**Finding the pressure that gives HfAl2PbO6 (P4/mmm) its target density**

The question for HfAl2PbO6 (P4/mmm) is at which pressure its density reaches 8.621 g/cm³, within 0.010 g/cm³. We are answering it with RPBE calculations in VASP. Only 0, 2, 4 and 6 GPa are open to us as settings for the runs.

We started at 0 GPa and got 8.363 g/cm³. Our current value is too low, and pressure raises the density. That tells us which side to search, so the next setting was 4 GPa, giving 8.543 g/cm³. Drawing a straight line through the last two results puts the target near 5.7 GPa. We ran the closest available setting, 6 GPa, and got 8.628 g/cm³. This meets the target of 8.621 g/cm³ within the tolerance, and the search is finished.

The runs above are summed up in the table that follows, in the order we ran them.

| pressure (GPa) | density (g/cm³) |
|---|---|
| 0 | 8.363 |
| 4 | 8.543 |
| 6 | 8.628 |